At which pressure does the elastic constant C11 of W (bcc) reach 480.85 GPa, within 2.00 GPa? This question is answered by calculations with PET-OMAD-S in UPET 0.3.1. Calculations can be carried out only at the following settings: 0, 2, 4 and 8 GPa.

The first run, at 0 GPa, gives 439.08 GPa.
An extreme setting was tried first. Its result falls short of the target, which leaves settings on one side only. Next: 4 GPa, with 460.26 GPa.
The last two runs suggest, by a linear estimate, a setting of about 7.9 GPa. The closest one available is 8 GPa, and it yields 482.11 GPa.
This result lies within the tolerance of the target, and the search ends here.